### Screening crystals of space group Immm that contain nickel for a target formation energy

Which of 11 crystals of space group Immm that contain nickel has a formation energy of −0.24 eV/atom, within 0.01 eV/atom? Candidates are calculated one at a time with PBE in SIESTA 5.4.2. The following table gives the mean atomic mass of every candidate, known in advance.

| candidate | mean atomic mass (u) |
|---|---|
| NiRu2Si6 | 48 |
| Ca2Ni3O5 | 34 |
| Ni4PdSi10 | 41 |
| MnFeNi5Pt | 75 |
| CoNi4Si10 | 38 |
| Ti2NiSi6 | 36 |
| Ni4IrSi10 | 47 |
| Co3Ni2Si10 | 38 |
| Ni4RuSi10 | 41 |
| VNi2 | 56 |
| Ni4PtSi10 | 47 |

Among crystals of space group Immm that contain nickel, earlier results show that a higher mean atomic mass mostly goes with a higher formation energy. This guides the choice of candidates.

MnFeNi5Pt comes first and gives −0.16 eV/atom.

Since the value is too high, the next candidate is VNi2, whose mean atomic mass is lower (56 u). Result: −0.25 eV/atom.

The search stops here, since this crystal matches −0.24 eV/atom.